**Finding the biaxial strain in the (110) plane that gives RhRu3 (Cu3Au type) its wanted minimum optical phonon frequency**

This search targets a minimum optical phonon frequency of 78.6 cm⁻¹, within 5.0 cm⁻¹, for RhRu3 (Cu3Au type). The variable is the biaxial strain in the (110) plane, and PET-MAD-S 1.6 calculations in UPET 0.3.1 supply each value. Runs are available at 0, +1, +2 and +3 % and at no other settings.

The first run, at +3 %, gives 34.9 cm⁻¹. The initial run, at the extreme setting, undershoots. Since nothing lies further out, the search continues inward with +2 %, which returns 76.5 cm⁻¹. This meets the target of 78.6 cm⁻¹ within the tolerance, so no further runs are needed.